The pressure required for BaZrN2 (P4/nmm) to have a minimum direct gap of 0.93 eV, within a tolerance of 0.01 eV, is found through a series of PBEsol calculations in the unnamed plane-wave code. Runs can be carried out at 0, 4, 8, 12 and 16 GPa, and at no other setting.

The first run, at 0 GPa, gives 0.95 eV.

The value from the first run, made at the end of the available range, is too high. The search accordingly moves to the settings that remain on one side, beginning with 4 GPa, which gives 0.89 eV. Between the neighbouring settings 0 GPa and 4 GPa the result passes the target of 0.93 eV, yet neither value is within the tolerance. The best available approximation is 0 GPa, which gives 0.95 eV. Linear interpolation places the target at roughly 1.3 GPa.